Which of 10 crystals that contain lithium has a maximum zone-centre phonon frequency without LO shift of 325 cm⁻¹, to within 10 cm⁻¹? To find out, the maximum zone-centre phonon frequency without LO shift is calculated for one candidate at a time with MACE-MPA-0 in MACE. What we do know beforehand is the mean atomic mass of every candidate, as follows.

```
candidate,structure,mean atomic mass (u)
Li2TaOsS6,R3,57.74
LiAlGe,half-Heusler,35.52
Li3InB,Pm-3m,29.29
Li6MgO4,P6_3mc,11.81
LiTa2AgSe6,R3,95.05
Na2Li2TeO,R3m,33.91
Li2TiWO6,R3,34.16
Li2PbO3,Cmc2_1,44.85
Li2SnF6,P-31m,27.40
LiCuSn,P6_3/mmc,63.07
```

Looking at earlier results for crystals that contain lithium, a higher mean atomic mass generally comes with a lower maximum zone-centre phonon frequency without LO shift. This trend, limited to crystals that contain lithium, shapes the search. The search opens with Li2SnF6, and the result is 541 cm⁻¹. Too high, so we turn to a higher mean atomic mass, choosing Li2TaOsS6 (57.74 u), which gives 427 cm⁻¹. The last result is too high. Going to a higher mean atomic mass means LiCuSn, with 63.07 u, and its result is 322 cm⁻¹. This crystal is the one the search set out to find.